This entry records a search among 13 mercury-doped crystals for one with a substitution energy of 4.50 eV, within 0.30 eV. Candidates are calculated one after another with PET-OMat-S, using UPET. Earlier calculations give the following change in volume per atom for the candidates:

\begin{tabular}{lrrr}
\hline
candidate & crystal structure & defect & change in volume (\%) \\
\hline
InBO3 & R-3c & Hg-doped, cell of 40 atoms & 4.8 \\
Al6InSb7 & R3m & Hg-doped, cell of 56 atoms & -0.2 \\
Al3GaSb4 & R3m & Hg-doped, cell of 32 atoms & 1.0 \\
ZnAg2I4 & Pmn2\_1 & Hg-doped, cell of 28 atoms & 1.5 \\
TaNbAl6 & C2/m & Hg-doped, cell of 24 atoms & 1.5 \\
AlIn2As3 & Imm2 & Hg-doped, cell of 30 atoms & 1.5 \\
Al2GaSb3 & P3m1 & Hg-doped, cell of 24 atoms & 1.3 \\
CdTe & wurtzite & Hg-doped, cell of 36 atoms & 0.1 \\
AlAsN2O & Cc & Hg-doped, cell of 30 atoms & 3.5 \\
Al3Sb2As & P3m1 & Hg-doped, cell of 24 atoms & 1.2 \\
Sc2InN3 & P-3m1 & Hg-doped, +3\% biaxial strain in the (0001) plane, cell of 24 atoms & 0.3 \\
Zn5SeS4 & I-4 & Hg-doped, cell of 30 atoms & 1.9 \\
GaIn2Sb3 & P3m1 & Hg-doped, cell of 24 atoms & -0.6 \\
\hline
\end{tabular}

Earlier results for mercury-doped crystals show that those with a larger change in volume per atom mostly have a higher substitution energy, which guides the choice of candidate.

First, Hg-doped CdTe is calculated: 0.63 eV. As the result is too low, the search moves to a larger change in volume per atom, choosing Hg-doped Zn5SeS4 (1.9 %). This gives 1.47 eV. Since this lies below the target, the next candidate is Hg-doped AlAsN2O, with a larger change in volume per atom of 3.5 %. It gives 7.11 eV. Search closed after three runs. On the evidence gathered, the wanted change in volume per atom should lie between 1.9 % and 3.5 %. None of the candidates not yet calculated falls in that window. Of those calculated, Hg-doped AlAsN2O came nearest, at 7.11 eV.